We want to find the share of Ge replaced by Si at which Ge (diamond) has a maximum zone-centre vibration frequency of 498 cm⁻¹, give or take 4 cm⁻¹. To find it, we run PBEsol calculations in Quantum ESPRESSO. The available settings are limited to 0, 12.5, 50, 87.5 and 100 %.

Our first try is at 0 %, which gives 286 cm⁻¹. The value from the first run, made at one end of the range of settings, is too low. The remaining candidates all lie on one side of it. Taking 12.5 % next, we get 377 cm⁻¹. We are heading in the right direction, just not far enough yet. At 50 % the result is 407 cm⁻¹. Still short of the target, though closer. Going further, to 87.5 %, we obtain 498 cm⁻¹. This run hits the target. At 87.5 % the value is 498 cm⁻¹, and we needed four runs to get there.

All the runs from this section are collected in the following table, in the order in which they were done.

```
share replaced (%)  max. vibration at Γ (cm⁻¹)
0                                          286
12.5                                       377
50                                         407
87.5                                       498
```